The search covers 11 crystals that contain titanium, looking for a minimum direct gap of 1.303 eV give or take 0.090 eV. Each candidate is calculated in turn, with PBE in CP2K 2026.2. Values of formation energy for the candidates come from earlier calculations and are given below.

| candidate | structure | formation energy (eV/atom) |
|---|---|---|
| ZrTiGe2O6 | Pmm2 | -2.21 |
| Zr2HfTiS8 | P-42m | -1.33 |
| HfTi2O6 | C2 | -3.11 |
| TiSi3Ge4 | P-43m | 0.23 |
| NaLaTi2O6 | I-42m | -3.01 |
| Zr2HfTiO8 | Immm | -3.32 |
| La3Ti2N3O4 | Immm | -2.48 |
| ZrTiPd2Sn2 | P-4m2 | -0.61 |
| Mg2TiO4 | Imma | -2.82 |
| HfTiW2N4O4 | Cm | -1.72 |
| Ba2CaTi3O9 | Amm2 | -3.09 |

In earlier results for crystals that contain titanium, the minimum direct gap was mostly smaller where the formation energy was higher. This rule, limited to crystals that contain titanium, informs the selection. Starting with ZrTiGe2O6, the result is 2.220 eV. Above the target, so the search moves to a higher formation energy. Zr2HfTiS8, with -1.33 eV/atom, gives 0.662 eV. A straight line through the last two results puts the target at a formation energy of about -1.69 eV/atom. Of those left, HfTiW2N4O4 comes nearest (-1.72 eV/atom) and gives 1.478 eV. The search has come to an end with no match for 1.303 eV. Judging by the results and the rule behind the search, the formation energy ought to be between -1.72 eV/atom and -1.33 eV/atom. None of the untried candidates sits in that band. Of those tried, HfTiW2N4O4 was nearest, with 1.478 eV.